### On the strain along [0001] under uniaxial stress required for a given volume per atom of Hg3Te2S (P3m1)

At what strain along [0001] under uniaxial stress does the volume per atom of Hg3Te2S (P3m1) reach 30.549 Å³, to within 0.020 Å³? This question is addressed here by calculations with Stillinger-Weber in LAMMPS. The set of settings at which calculations were possible is limited to -0.75, 0, +0.75 and +1.5 %.

Calculated at 0 %, the value is 30.518 Å³.
The search has so far produced a value that is too low. As stretching a crystal usually gives it more volume, the next run is made at +0.75 %, which returns 30.598 Å³.
No setting satisfies the requirement. The target, 30.549 Å³, falls between the results obtained with the neighbouring settings 0 % and +0.75 %, and neither is within the tolerance. Setting 0 % comes nearest, with 30.518 Å³. Interpolating linearly between the two gives approximately +0.29 %.